Finding the share of Fe replaced by Ru that gives Fe6PdPt (P4/mmm) a target density of states near the Fermi level

At which share of Fe replaced by Ru does the density of states near the Fermi level of Fe6PdPt (P4/mmm) come to 1.238 states/eV per atom, within 0.005 states/eV per atom? We answer this with calculations using PBEsol in FLEUR MaX-R8.1. Runs are possible only at 0, 4.17, 8.33 and 16.67 %, and the search therefore stays within this set.

Starting at 8.33 %, we find 1.183 states/eV per atom. Too low. A single run gives no direction, so we add a run at 16.67 %, which yields 1.239 states/eV per atom. That meets the tolerance, so no further run is needed.